Calculations with rSCAN, run in GPAW 26.7.0, can tell us at which biaxial strain in the (010) plane the band gap of ScInCu2O4 (C2/m) comes to 1.221 eV, within a tolerance of 0.010 eV. The crystal structures used here had been relaxed beforehand with a different method, r2SCAN. The calculations can only be carried out at a fixed set of settings, namely 0, +1, +2 and +3 %.

The first run, at +2 %, gives 1.306 eV. That is too high, and a single run does not show which way to move, so a second run is made at +1 %. It gives 1.402 eV. If the result changed in a straight line, the target would lie at about +2.9 %. The run at +3 %, the nearest available setting, gives 1.214 eV. This result is within the tolerance, which brings the search to an end.